The aim is to find the pressure that gives In5SbP2N2 (R3m) a change in volume per atom of -1.304 %, to within 0.200 %. We run calculations with r2SCAN in VASP to find it. The runs are limited to 1, 2, 3 and 4 GPa.

We begin with a run at 2 GPa. It gives -2.572 %. The value is too low. With only one run, we do not know which direction helps. We try 4 GPa next and get -4.843 %. A linear estimate from the last two runs gives about 0.9 GPa. The closest setting we have is 1 GPa. The run there gives -1.334 %. This is within the tolerance of the target, so the search ends.